Searching crystals that contain niobium for a chosen effective hole mass

Using LDA in Quantum ESPRESSO, we will calculate the effective hole mass of 8 crystals that contain niobium one by one until we find one at 2.193 mₑ, allowing a deviation of 0.060 mₑ.

Here is the band gap of every candidate, taken from earlier calculations:

| candidate | structure | band gap (eV) |
|---|---|---|
| K2Li8TaNbO10 | P1 | 4.167 |
| TaNbB2O8 | I-4m2 | 3.097 |
| NbAlO4 | C2/c | 2.641 |
| NbCoSi | half-Heusler | 0.812 |
| NbBiC2 | R3m | 0.400 |
| Nb2Fe2SbAs | P-4m2 | 0.431 |
| NbAlPb2O6 | Pmm2 | 1.352 |
| Li2NbBiO6 | R3 | 1.561 |

Since earlier results for crystals that contain niobium show that a larger band gap mostly comes with a larger effective hole mass, the band gap gives us a hint about where to look.

Starting with Li2NbBiO6, the calculation yields 1.988 mₑ. This is too low, so a crystal with a larger band gap is taken next: NbAlO4, with 2.641 eV. It gives 1.062 mₑ. Here NbAlO4 breaks the rule of thumb, since its result lies further from the target. This shows that band gap is not everything, so we keep searching. Because the result is too low, we choose K2Li8TaNbO10, whose band gap of 4.167 eV is larger. Its result is 2.158 mₑ. Here we have found the crystal we wanted, after three runs.